The question here is which of 10 crystals of space group R-3m has a Fermi velocity of 4.87 ×10⁵ m/s, within 0.20 ×10⁵ m/s. The Fermi velocity is calculated with PBEsol in GPAW, for one candidate at a time. What is known in advance is the mean atomic mass of each candidate, set out below.

| candidate | mean atomic mass (u) |
|---|---|
| Zr2SeC | 68.4 |
| LaCu2Si | 73.5 |
| Fe2AsBr | 66.6 |
| TaV | 115.9 |
| CeTi | 94.0 |
| SrZrAs2 | 82.2 |
| NaTiO2 | 25.7 |
| ZnPt | 130.2 |
| LiVSe2 | 54.0 |
| MgGeSb2 | 85.1 |

Earlier results for crystals of space group R-3m show that those with a higher mean atomic mass mostly have a higher Fermi velocity as well, and this guides the choice among the candidates.

Taking SrZrAs2 as the first candidate, we obtain a Fermi velocity of 5.92 ×10⁵ m/s.

The value is above the target, and the next candidate is therefore Zr2SeC, whose mean atomic mass of 68.4 u is lower. Its result is 3.63 ×10⁵ m/s.

A linear estimate through the last two points gives a mean atomic mass of about 75.9 u for the target. The remaining candidate closest to this is LaCu2Si, with 73.5 u, and the calculation gives 4.75 ×10⁵ m/s.

With this value inside the tolerance, the crystal in question has been found.